# Finding the biaxial strain in the (10-10) plane that gives In2SbAs (R3m) a chosen volume per atom

The target is a volume per atom of 31.35 Å³ for In2SbAs (R3m), within 0.04 Å³, and the variable to adjust is the biaxial strain in the (10-10) plane. Each run was a calculation with PBEsol in VASP. In practice, runs were possible at the following settings and no others: -1, -0.5, 0, +0.5 and +1 %.

The search began with a run at 0 %, giving 31.42 Å³. It is known that stretching a crystal usually gives it more volume. As the result up to this point was too high, this pointed towards −0.5 %, which gave 31.23 Å³. No setting gave a result within the tolerance. The target of 31.35 Å³ lies between the results for −0.5 % and 0 %, which are neighbouring settings, but neither is close enough. The nearer of the two is 0 %, with 31.42 Å³, and a straight line between the two results reaches the target at about −0.18 %.